Calculations with PET-OMat-S in UPET determine the biaxial strain in the (110) plane at which HgTe (zinc blende) has a mean nearest-neighbour distance of 2.8941 Å, to within 0.0006 Å. The available settings are limited to 0, +0.5, +1 and +1.5 %.

Run 1 at 0 % yields 2.8876 Å. The last result was too low. Given that stretching a crystal usually moves its atoms apart, +1 % is chosen next. It yields 2.8944 Å. The target is 2.8941 Å, and this result is within tolerance. The search ends after two runs.